At which biaxial strain in the (001) plane does the in-plane stress of HfTiO4 (P2_1) reach 2.88 GPa, within 0.70 GPa? Calculations with PBEsol in Quantum ESPRESSO 7.5 answer this. The calculations are limited to -1.6, -0.8, +0.8 and +1.6 %.

At -0.8 %, the starting value is -3.44 GPa. With the value too low and given that more stretching needs more tensile stress, the search continues at +1.6 %: 6.24 GPa. A straight line through the last two runs reaches the target near +0.77 %. The nearest available setting, +0.8 %, gives 3.23 GPa. The target, 2.88 GPa, is met within tolerance, and the search ends.